**Selecting among crystals with the half-Heusler structure by minimum optical phonon frequency**

Using PET-OMat-S in UPET 0.3.1, we calculate the minimum optical phonon frequency of 11 crystals with the half-Heusler structure one by one until a value of 178.98 cm⁻¹, within 6.00 cm⁻¹, is found. Earlier calculations provide the mean nearest-neighbour distance of each candidate, listed as follows.

```json
[
  {"candidate": "HfPtGe", "mean nearest-neighbour distance (Å)": 2.673},
  {"candidate": "ZnAuAs", "mean nearest-neighbour distance (Å)": 2.697},
  {"candidate": "ZnHgAs", "mean nearest-neighbour distance (Å)": 2.832},
  {"candidate": "TaIrSi", "mean nearest-neighbour distance (Å)": 2.577},
  {"candidate": "VWSi", "mean nearest-neighbour distance (Å)": 2.564},
  {"candidate": "NiRuSi", "mean nearest-neighbour distance (Å)": 2.388},
  {"candidate": "AlGaCu", "mean nearest-neighbour distance (Å)": 2.504},
  {"candidate": "ZrPtGe", "mean nearest-neighbour distance (Å)": 2.687},
  {"candidate": "LuPtSb", "mean nearest-neighbour distance (Å)": 2.828},
  {"candidate": "LaNiBi", "mean nearest-neighbour distance (Å)": 2.916},
  {"candidate": "MnPtSn", "mean nearest-neighbour distance (Å)": 2.689}
]
```

The choice of candidates follows a trend from earlier results for crystals with the half-Heusler structure: a larger mean nearest-neighbour distance mostly comes with a lower minimum optical phonon frequency.

The first candidate is LaNiBi, with a calculated minimum optical phonon frequency of 114.89 cm⁻¹. Being below the target, the result calls for a smaller mean nearest-neighbour distance. The next candidate, ZnAuAs at 2.697 Å, gives 22.99 cm⁻¹. The result for ZnAuAs does not follow the expected trend and moves away from the target. The mean nearest-neighbour distance is therefore not the sole influence, and further candidates are calculated. Since the result falls short of the target, the next candidate has a smaller mean nearest-neighbour distance. This is AlGaCu (2.504 Å), which gives 178.32 cm⁻¹. This matches the target of 178.98 cm⁻¹, so the search ends with this crystal.